Task for MgZn2CdO4 (Pm): tune the biaxial strain in the (010) plane until the band gap hits 1.323 eV, within 0.008 eV. All runs use r2SCAN in VASP. We take structures that were relaxed beforehand with PBEsol, not with the method of these calculations. We can run the calculations only at -1, 0, +1 and +2 %.

We begin with 0 %, which yields 1.276 eV. Too low so far, and the direction is unclear from a single run. We add a run at +2 %: 1.171 eV. Drawing a straight line through the last two points puts the target near -0.9 %. At -1 %, the nearest option, we obtain 1.322 eV. This is within the tolerance, so the search stops here.

Below, every run from this note appears in the order of execution.

```
strain (%)  band gap (eV)
0                   1.276
2                   1.171
-1                  1.322
```